Finding a target minimum direct gap among crystals of space group Cc

Among 11 crystals of space group Cc, we seek one whose minimum direct gap is 2.965 eV, to within 0.200 eV. Runs in GPAW 26.7.0 with HSE06@PBE give the minimum direct gap candidate by candidate. A prior relaxation with PBEsol supplies the structures used here.

Already known for each candidate is the mean atomic mass, listed here:

| candidate | mean atomic mass (u) |
|---|---|
| SiGe5P8 | 45.6 |
| BaBrClO6 | 38.7 |
| AlAuS3 | 64.0 |
| Ga3SbAs2 | 80.1 |
| Al3AsP2 | 36.3 |
| Ga3AsP2 | 57.7 |
| In2S3 | 65.2 |
| Ge2N2O | 37.9 |
| SiO2 | 20.0 |
| In3AsP2 | 80.2 |
| SiSe2 | 62.0 |

Earlier results for crystals of space group Cc show a trend: as the mean atomic mass grows, the minimum direct gap mostly falls. This trend steers the choice of the next candidate.

The search begins with In3AsP2, whose minimum direct gap is 0.960 eV. The value is too low. Next comes SiSe2, with a lower mean atomic mass of 62.0 u, and it gives 2.924 eV. The value falls within the tolerance, which makes this the crystal the search looks for.